## Which strain along [001] under uniaxial stress sets the band gap of BP (zinc blende) to a given value

For BP (zinc blende), I searched for the strain along [001] under uniaxial stress that gives a band gap of 1.154 eV within 0.020 eV, using optB88-vdW in SIESTA. There are no runs outside -2.4, -1.6, -0.8 and 0 %, so intermediate settings cannot be checked.

First run, at 0 %: 1.453 eV. Result of the first run is too high, and it was taken at the outermost setting. The search therefore continues on the only side left, with -0.8 %, giving 1.308 eV. From a linear estimate the target lies at about -1.65 %, so next is -1.6 %, the closest available. It gives 1.161 eV. The target was 1.154 eV, and this result is within the tolerance, which ends the search.